# Search over biaxial strain in the (11-20) plane for a specified mean nearest-neighbour distance of Ge3Sn (P3m1)

Target for this series: a mean nearest-neighbour distance of 2.5138 Å for Ge3Sn (P3m1), within 0.0006 Å, by adjusting the biaxial strain in the (11-20) plane. Calculations are done with GFN1-xTB in tblite 0.8.0. The accessible settings are limited to 0, +0.5, +1 and +1.5 %, and the answer is therefore confined to these values.

A first calculation was made at +1.5 %. It gave 2.5267 Å.

It is known that stretching a crystal usually moves its atoms apart. As the present value is too high, the search moved to +1 %, which gave 2.5222 Å.

A straight line through the last two runs reaches the target at about +0.07 %. The nearest available setting, 0 %, gave 2.5142 Å.

The target is thus met within the tolerance, and the search concludes.